# The biaxial strain in the (0001) plane required for a target in-plane stress in Al3Cu2 (P-3m1)

To locate the biaxial strain in the (0001) plane that brings the in-plane stress of Al3Cu2 (P-3m1) to -1.74 GPa (tolerance 0.40 GPa), we carried out a series of PBE calculations with the unnamed plane-wave code. Calculations are available only at the following settings: -1.6, -0.8, +0.8 and +1.6 %.

An initial calculation at +1.6 % yields 3.50 GPa. It is known that more stretching needs more tensile stress. As the value so far was too high, the search moved to -0.8 %, where the result was -2.00 GPa. The target is thus met at -0.8 %, where the calculation gives -2.00 GPa. By interpolation, the setting that would give exactly -1.74 GPa is estimated at about -0.687 %.